# A wanted net spin moment per atom among crystals of space group Pmmm that contain platinum: work so far

This search covers 12 crystals of space group Pmmm that contain platinum. The target is a net spin moment per atom of 1.66 μB, with a tolerance of 0.04 μB, and I calculate the candidates singly with PBE in the unnamed plane-wave code. I start from earlier calculations, which give the volume per atom for every candidate:

| candidate | volume per atom (Å³) |
|---|---|
| Fe2PdPt | 13.949 |
| CoPdPtRu | 14.109 |
| Fe5Ni4Pt | 11.920 |
| CoNiPdPt | 13.395 |
| Fe2Ni5Pt | 11.835 |
| Fe3Co4Pt5 | 13.360 |
| Mn2PdPt | 14.704 |
| FePt3 | 14.943 |
| CoAgPdPt | 15.084 |
| Co2PdPt | 13.442 |
| FeCoNi2Pd2Pt2 | 13.541 |
| FeNiPdPt | 13.669 |

To choose the next candidate, I relied on earlier results for crystals of space group Pmmm that contain platinum: in these, a larger volume per atom mostly comes with a smaller net spin moment per atom.

First I calculated Co2PdPt, and the net spin moment per atom is 1.14 μB. The value is below the target. I therefore chose Fe5Ni4Pt, with its smaller volume per atom of 11.920 Å³, and got 1.63 μB. This crystal meets the target of 1.66 μB, and I stopped the search here.